## Which share of Sb replaced by P gives Al5In2Sb6As (Cm) the wanted effective hole mass

Finding the share of Sb replaced by P at which the effective hole mass of Al5In2Sb6As (Cm) is 0.36 mₑ, within 0.01 mₑ, took several PBEsol calculations in VASP 6.6.1, which I describe below. Bear in mind that the calculations can be set up at 0, 33.3, 50, 83.3 and 100 % and at no other settings.

At 100 %, the first calculation came out at 0.43 mₑ. Because the run at the end of the range already gave too high a value, the remaining candidates all lay on one side of it. Of those, 83.3 % was next, and it gave 0.36 mₑ. Since this lies within the tolerance, the search was complete after two runs.